Finding a crystal with a chosen ionisation energy among films that contain nitrogen

Using PBE+D4 in CP2K 2026.2, we calculate the ionisation energy of 9 films that contain nitrogen, one at a time, until we find one at 5.20 eV within 0.01 eV. The crystal structures had been relaxed beforehand with PBE.

For each candidate, the band gap is already known from earlier calculations. The values are collected in the following table.

```json
[
  {"candidate": "Al8SbAs4P2N(11-20)", "crystal structure": "–", "film": "8 Å, N at the surface", "band gap (eV)": 1.245},
  {"candidate": "AlGaPN(11-20)", "crystal structure": "R3m", "film": "8.7 Å", "band gap (eV)": 0.260},
  {"candidate": "Al9As2PN6(100)", "crystal structure": "–", "film": "10 Å, P at the surface", "band gap (eV)": 1.296},
  {"candidate": "Al3AsN2(100)", "crystal structure": "–", "film": "10 Å, As at the surface", "band gap (eV)": 1.326},
  {"candidate": "InN(110)", "crystal structure": "zinc blende", "film": "5.3 Å", "band gap (eV)": 0.578},
  {"candidate": "AlN(10-10)", "crystal structure": "wurtzite", "film": "8.1 Å", "band gap (eV)": 2.591},
  {"candidate": "AlIn2N3(100)", "crystal structure": "Cmc2_1", "film": "15.4 Å", "band gap (eV)": 0.796},
  {"candidate": "Al9SbAs2N6(100)", "crystal structure": "–", "film": "10 Å, Sb at the surface", "band gap (eV)": 1.315},
  {"candidate": "GaBPN(11-20)", "crystal structure": "R3m", "film": "8.0 Å", "band gap (eV)": 0.859}
]
```

We can use what earlier results tell us about films that contain nitrogen. In these, the ones with a larger band gap mostly also have a higher ionisation energy, and this steers the search.

1. Starting with AlN(10-10), we find an ionisation energy of 5.59 eV.
2. The result is above the target. We therefore move to a smaller band gap and try Al3AsN2(100) (1.326 eV), which gives 5.19 eV.

That makes this crystal the one we wanted, and the search is done.